Using LAMMPS with Stillinger-Weber, we change the share of Cd replaced by Zn for Cd4TeSeS2 (Pm) until its lattice parameter b lies within 0.0100 Å of 4.1240 Å. Calculations are limited to the settings 0, 37.5, 50, 75 and 100 %.

We start at 0 % and obtain 4.2592 Å. The first run used an end setting of the range and its result was too high, so only settings on one side remain. The next is 37.5 %, which gives 4.1492 Å. A straight line through the last two runs reaches the target near 46 %. The nearest available setting is 50 %, which gives 4.1198 Å. That meets the target 4.1240 Å within the tolerance. Search complete after three runs.

The table lists all runs described above in the order in which they were made.

| share replaced (%) | b (Å) |
|---|---|
| 0 | 4.2592 |
| 37.5 | 4.1492 |
| 50 | 4.1198 |